Calculations with PBE in CP2K, done one candidate at a time, were used to find which of 11 films with (110) faces has an ionisation energy of 5.746 eV, within 0.200 eV. Structures were not relaxed at this level but taken from a PBEsol relaxation. Known band gaps from earlier calculations, per candidate:

| candidate | crystal structure | film | band gap (eV) |
|---|---|---|---|
| Zn2SiO4(110) | I-42d | 12.4 Å | 2.257 |
| CdTe(110) | zinc blende | 11.5 Å | 1.513 |
| NaI(110) | rock salt | 9.0 Å | 3.300 |
| Sc2AlGaN4(110) | P4/mmm | 4.3 Å | 0.465 |
| Pb4TeSe2S(110) | P4mm | 12.3 Å | 0.726 |
| Sc3AlInN5(110) | I4mm | 8.9 Å | 0.861 |
| YSc3InN5(110) | I4mm | 4.6 Å | 0.880 |
| ScTaO4(110) | I4_1md | 9.5 Å | 3.706 |
| LaH3(110) | Fm-3m | 7.8 Å | 0.661 |
| SrCaPBr(110) | P4/mmm | 12.3 Å | 0.763 |
| Ti2N2O(110) | Cmc2_1 | 20.5 Å | 2.026 |

For films with (110) faces, previous results show a trend: larger band gap, mostly higher ionisation energy. The choice of candidates follows it. The first run, for SrCaPBr(110), gives 3.342 eV. Since the value is too low, a larger band gap is needed. Ti2N2O(110), with 2.026 eV, gives 4.588 eV. A linear estimate through the last two runs gives about 3.200 eV in band gap. The closest candidate not yet run is NaI(110), at 3.300 eV. It gives 5.681 eV. That is close enough to 5.746 eV to be within the tolerance, so this crystal is the one sought.